## Search among crystals that contain germanium for a crystal with the wanted band gap

We are looking for a crystal with a band gap of 2.80 eV, give or take 0.20 eV, among 13 crystals that contain germanium. Each candidate is calculated in turn with HSE06, using the unnamed code.

The table below gives the mean nearest-neighbour distance of every candidate, taken from earlier calculations.

| candidate | structure | mean nearest-neighbour distance (Å) |
|---|---|---|
| SrGeO3 | cubic perovskite | 2.056 |
| BaGe5 | P6/mmm | 2.796 |
| SiGe2Sn3N8 | Cm | 1.953 |
| Si6GeSn5N16 | P1 | 1.789 |
| Si3Ge3N8 | Cc | 1.754 |
| Si2GeC | P-4m2 | 2.073 |
| Si3Ge2SnN8 | Cc | 1.765 |
| SiGe3C4 | Cm | 1.927 |
| CaGeO3 | cubic perovskite | 2.020 |
| Sc2GeTe4 | I-4m2 | 2.895 |
| Si3GeSn2N8 | Cc | 1.779 |
| Si5Ge6Pb | P3m1 | 2.432 |
| CoPtSiGe | Pmc2_1 | 2.335 |

Earlier results for crystals that contain germanium show that those with a larger mean nearest-neighbour distance mostly have a smaller band gap, which guides the choice here. First up is SiGe2Sn3N8, which gives 2.06 eV. That is too low, so a crystal with a smaller mean nearest-neighbour distance is next: Si6GeSn5N16, whose mean nearest-neighbour distance is 1.789 Å. It gives 3.19 eV. Since that is too high, SiGe3C4 is run next for its larger mean nearest-neighbour distance (1.927 Å). It gives 2.87 eV. SiGe3C4 meets the target with 2.87 eV, after three runs in all.